Searching sheets that contain chlorine for a chosen ionisation energy

To find which of 12 sheets that contain chlorine reached an ionisation energy of 6.915 eV, within 0.070 eV, candidates were calculated singly with r2SCAN in VASP 6.6.1. Previous calculations supplied the starting point, namely the band gap of each candidate, listed here.

| candidate | band gap (eV) |
|---|---|
| Mg2ZnCl6 | 5.591 |
| ZnPbCl6 | 2.121 |
| Cd2I2BrCl | 2.978 |
| GaInCl6 | 4.640 |
| ZrNCl | 2.204 |
| FeClO | 0.715 |
| BiClO | 3.188 |
| NbS2Cl2 | 1.962 |
| CdCl2 | 4.650 |
| CaCl2 | 6.425 |
| CuBrCl | 0.584 |
| MnCl2 | 2.936 |

Previous calculations on sheets that contain chlorine had shown a tendency for the ionisation energy to be higher when the band gap was larger. That tendency guided which candidate came next. First came Mg2ZnCl6, and its ionisation energy turned out to be 8.296 eV. The value was too high, pointing to a smaller band gap. The next candidate, MnCl2 with 2.936 eV, gave 6.882 eV. The match was close enough to 6.915 eV, and the search among the crystals ended with this one.